The target was a bulk modulus of 350.1 GPa, within 8.0 GPa. The candidates were 15 crystals that contain tantalum. I calculated one at a time, with PET-OMat-S in UPET. Here is the formation energy of each candidate from earlier calculations.

| candidate | structure | formation energy (eV/atom) |
|---|---|---|
| TaMnB4 | Pmmm | −0.440 |
| TaMoN2 | Pmm2 | −0.825 |
| TaNb2C3 | Immm | −0.567 |
| HfTaSiGe | Pmn2_1 | −0.300 |
| TaV7N8 | Fmm2 | −1.212 |
| TaVGe2 | R-3m | 0.088 |
| Hf2Ta3 | C2/m | 0.106 |
| Zr3Ta3Ga4 | Amm2 | −0.354 |
| TiTaNbC3 | P-3m1 | −0.713 |
| ZrTaCN | P4/mmm | −1.166 |
| Ta5NbC2N4 | Cm | −0.897 |
| TaCr4C5 | R-3m | 0.020 |
| TaWC | P3m1 | −0.361 |
| Ta2NbCr3N6 | P31m | −0.653 |
| TaInCoRu | P4mm | −0.211 |

Earlier results help here. For crystals that contain tantalum, those with a higher formation energy mostly show a lower bulk modulus. So the formation energy guides the search.

The first candidate was TaVGe2. Its bulk modulus came out at 140.4 GPa.

The result was below the target. So I went to a lower formation energy and chose ZrTaCN (−1.166 eV/atom). That gave 272.3 GPa.

That is too low, so I picked a crystal with a lower formation energy: TaV7N8, at −1.212 eV/atom. It gave 347.7 GPa.

That matches 350.1 GPa within the tolerance. This is the one. It took three runs.